This section describes a search among 11 films that contain gallium for a surface energy of 1.5 J/m² (tolerance 0.1 J/m²). Candidates were calculated sequentially with PBE in VASP.

The following table lists, for each candidate, the mean nearest-neighbour distance established in earlier calculations.

| candidate | crystal structure | film | mean nearest-neighbour distance (Å) |
|---|---|---|---|
| ScGaN2(11-20) | P3m1 | 8.5 Å | 1.963 |
| GaIn4Sb3As2(11-20) | R3m | 9.0 Å | 2.697 |
| GaAs(110) | zinc blende | 10.2 Å | 2.474 |
| Al3Ga2AsP4(11-20) | R3m | 3.9 Å | 2.320 |
| InGaZnO4(11-20) | R3m | 5.0 Å | 1.957 |
| Al5GaAs4P2(010) | Cm | 6.0 Å | 2.402 |
| Al4GaAs5(11-20) | R3m | 4.1 Å | 2.418 |
| GaCuSeS(010) | Cc | 3.9 Å | 2.265 |
| GaAlN2(11-20) | R3m | 6.3 Å | 1.854 |
| Al2GaInN4(11-20) | P3m1 | 8.1 Å | 1.905 |
| Cs2GaAgF6(110) | Fm-3m | 9.5 Å | 2.213 |

Among films that contain gallium, a larger mean nearest-neighbour distance has in earlier results mostly gone with a lower surface energy. The selection of candidates was guided accordingly.

1. For GaAs(110), taken first, the result is 0.6 J/m².
2. The value lies below the target. The next candidate, ScGaN2(11-20), has a smaller mean nearest-neighbour distance of 1.963 Å and yields 1.3 J/m².
3. As the result falls short of the target, we turned to GaAlN2(11-20), whose mean nearest-neighbour distance is smaller (1.854 Å). The calculated value is 1.9 J/m².
4. A linear estimate from the two most recent results places the target near a mean nearest-neighbour distance of 1.927 Å. The nearest remaining candidate is Al2GaInN4(11-20), with 1.905 Å, which yields 1.5 J/m².

Its value matches the target of 1.5 J/m² within the tolerance, so this is the crystal being looked for.